The target is a mean nearest-neighbour distance of 1.7628 Å ± 0.0020 Å for Mg2SiO4 (P-3m1). The biaxial strain in the (10-10) plane is varied and each setting is evaluated with PBEsol in VASP 6.6.1. Calculations are available only at the following settings: -3, -1.5, 0, +1.5 and +3 %.

Starting at 0 %, the calculation returns 1.7742 Å. The result so far is too high. Given that stretching a crystal usually moves its atoms apart, −3 % is chosen next and yields 1.7534 Å. A straight line through the last two runs reaches the target at about −1.6 %. The nearest available setting, −1.5 %, gives 1.7634 Å. This agrees with the target within the tolerance. The search ends after three runs.